Target: a shear modulus of 15.9 GPa ± 3.0 GPa, sought among 11 crystals that contain strontium. Each candidate is a separate MACE-MPA-0 calculation in MACE. Previous calculations supply the formation energy of each candidate, shown in the table that follows.

| candidate | structure | formation energy (eV/atom) |
|---|---|---|
| SrCaZr2O6 | Fm-3m | -3.29 |
| Sr3Ru2SnO9 | P4/mmm | -2.03 |
| SrSbNO2 | I4/mcm | -1.44 |
| Sr2MgNb2PbO9 | P-3m1 | -2.74 |
| SrHfSe3 | cubic perovskite | -1.45 |
| BaSrHf2O6 | Pmm2 | -3.53 |
| SrInSn | Pnma | -0.50 |
| SrAg4PbO4 | C2 | -0.95 |
| Sr6Li2SbAsO12 | R-3 | -2.51 |
| K3Sr | Cu3Au type | 0.10 |
| Sr2Hf2SiCl5 | Immm | -1.59 |

The choice was guided by earlier results for crystals that contain strontium: where the formation energy is higher, the shear modulus is mostly lower.

The search begins with SrSbNO2, whose shear modulus comes out at 84.5 GPa. To bring the value down, a candidate with a higher formation energy is needed. K3Sr, whose formation energy is 0.10 eV/atom, gives 1.8 GPa. Draw a straight line through the last two results. It reaches the target near a formation energy of -0.16 eV/atom. The closest remaining candidate is SrInSn (-0.50 eV/atom), and it gives 13.9 GPa. The result lies within the tolerance, which makes this the crystal being looked for.